Which of 15 crystals that contain chlorine has a maximum zone-centre phonon frequency without LO shift of 489.56 cm⁻¹, within 10.00 cm⁻¹? The maximum zone-centre phonon frequency without LO shift is calculated with PET-MAD-S 1.6 in UPET 0.3.1 for one candidate at a time.

The volume per atom of every candidate is known from previous calculations and is collected in the following table.

| candidate | structure | volume per atom (Å³) |
|---|---|---|
| CsNaCl2 | Cmcm | 30.7 |
| Pb5Br8Cl2 | P4/n | 30.7 |
| Cs2GeSnBr2Cl4 | I4/mmm | 33.5 |
| CsRbGe2Cl6 | Pm | 33.0 |
| KPb2PCl2 | P-6m2 | 29.0 |
| BaSnNCl | R3m | 25.4 |
| Li2NCl | P-6m2 | 12.9 |
| RbPbIBrCl | Pmmm | 42.4 |
| Rb5ICl4 | P4/mmm | 37.9 |
| Rb4PCl | P-6m2 | 36.0 |
| In4Br3Cl | Cmmm | 30.5 |
| K2PbClF6 | Fm-3m | 21.2 |
| BaHfGeCl | R3m | 26.7 |
| Cs2AgAsCl6 | P4/mmm | 28.7 |
| PdSnCl6 | R-3 | 23.5 |

The choice of candidates rests on earlier results for crystals that contain chlorine: in these, a larger volume per atom usually comes with a lower maximum zone-centre phonon frequency without LO shift.

1. BaSnNCl is taken first, with a result of 443.67 cm⁻¹.
2. The value falls short of the target, so the search moves to a smaller volume per atom, taking PdSnCl6 (23.5 Å³). Its result is 271.40 cm⁻¹.
3. Contrary to the rule of thumb, the result for PdSnCl6 moved away from the target. The volume per atom does not settle the matter, so further candidates follow. To raise the value, a crystal with a smaller volume per atom is needed. K2PbClF6, with 21.2 Å³, gives 495.97 cm⁻¹.

This crystal is therefore the one sought, and the search ends.